Screening crystals of three elements for a prescribed Debye temperature

Among 10 crystals of three elements, we look for one with a Debye temperature of 189 K within 1 K. The Debye temperature is calculated for one candidate at a time with Stillinger-Weber in LAMMPS. For all candidates, the mean atomic mass is known in advance, as listed below.

| candidate | structure | mean atomic mass (u) |
|---|---|---|
| Hg3Se2S | I-4m2 | 131.96 |
| ZnHg2S3 | Imm2 | 93.79 |
| Hg4Te3S | Pmm2 | 152.15 |
| Hg2SeS | Cc | 128.05 |
| Hg2SeS | Pmn2_1 | 128.05 |
| Hg2SeS | P3m1 | 128.05 |
| ZnCd2Te3 | C2 | 112.17 |
| CdZnS2 | P-4m2 | 60.48 |
| Hg3SeS2 | P31m | 124.14 |
| Hg6TeS5 | C2 | 124.29 |

Among crystals of three elements, a higher mean atomic mass mostly goes with a lower Debye temperature. This is known from earlier results. We use it to choose the next candidate. Candidate 1 is Hg3Se2S. Its Debye temperature is 177 K. This result is too low, so the next candidate should have a lower mean atomic mass. It is Hg6TeS5, with a mean atomic mass of 124.29 u, and gives 188 K. This value is within the tolerance. The search ends with this crystal, after two runs.